This search covers 8 crystals that contain niobium. The goal is an effective electron mass of 1.1 mₑ, within 0.1 mₑ. Candidates are calculated one at a time with PBE in SIESTA. Before these calculations, all structures were relaxed with r2SCAN. For each candidate, the minimum direct gap is already known from previous calculations. The table collects them.

```json
[
  {"candidate": "TaNbO5 (Pmm2)", "minimum direct gap (eV)": 2.49},
  {"candidate": "LuNbO4 (Cmmm)", "minimum direct gap (eV)": 2.28},
  {"candidate": "Li2NbSbO6 (P4/m)", "minimum direct gap (eV)": 2.29},
  {"candidate": "Nb2O5 (Pmmn)", "minimum direct gap (eV)": 2.86},
  {"candidate": "Mg2ScNbO6 (P4/mmm)", "minimum direct gap (eV)": 1.74},
  {"candidate": "TaNbS5 (Pmm2)", "minimum direct gap (eV)": 0.88},
  {"candidate": "TaNbSe5 (Pmm2)", "minimum direct gap (eV)": 0.69},
  {"candidate": "LaNbO4 (Cmmm)", "minimum direct gap (eV)": 2.30}
]
```

For crystals that contain niobium, earlier results link two properties. A larger minimum direct gap mostly comes with a smaller effective electron mass. We pick candidates with this in mind.

We start with LuNbO4. The result is 0.8 mₑ. The last result is too low. We therefore try Mg2ScNbO6, whose minimum direct gap of 1.74 eV is smaller. This gives 0.3 mₑ. Mg2ScNbO6 did not behave as the rule of thumb predicts. Its result moved away from the target. The minimum direct gap is only a rough guide. We go on. We are below the target. Next is TaNbSe5, with a smaller minimum direct gap of 0.69 eV. Its result is 1.1 mₑ. This is the crystal we were looking for. The search stops here.